One candidate at a time, PBEsol calculations in GPAW 26.7.0 give the density of states near the Fermi level of 13 crystals that contain vanadium until one reaches 0.448 states/eV per atom, within 0.040 states/eV per atom.

Candidates and their volume per atom, from earlier calculations:

| candidate | volume per atom (Å³) |
|---|---|
| V3Sn (Pm-3n) | 14.772 |
| HfVSiC (R3m) | 13.365 |
| V3Cr (Fm-3m) | 12.495 |
| TaVCN (R3m) | 9.862 |
| La2VZnO6 (P4/mmm) | 11.720 |
| VMo2Si5Ge (Cm) | 13.348 |
| VBO3 (R-3c) | 8.847 |
| Nb3VN4 (Pmm2) | 9.924 |
| VMoC2 (R-3m) | 9.495 |
| TaVIr2 (P4/mmm) | 14.539 |
| VNiPd (P4/nmm) | 13.344 |
| V3W (P4/mmm) | 13.705 |
| VMoN2 (P4/mmm) | 9.262 |

Among crystals that contain vanadium, those with a larger volume per atom mostly have a higher density of states near the Fermi level, according to earlier results. The choice follows that. Starting with TaVIr2 gives 0.873 states/eV per atom. Above target, so V3Cr is chosen for its smaller volume per atom of 12.495 Å³. It yields 1.410 states/eV per atom. Against the tendency, V3Cr landed further from the target. Clearly volume per atom alone does not decide. To bring the value down, the next candidate has a smaller volume per atom: VBO3 (8.847 Å³). It returns 0.420 states/eV per atom. That matches 0.448 states/eV per atom within the tolerance, so this is the crystal.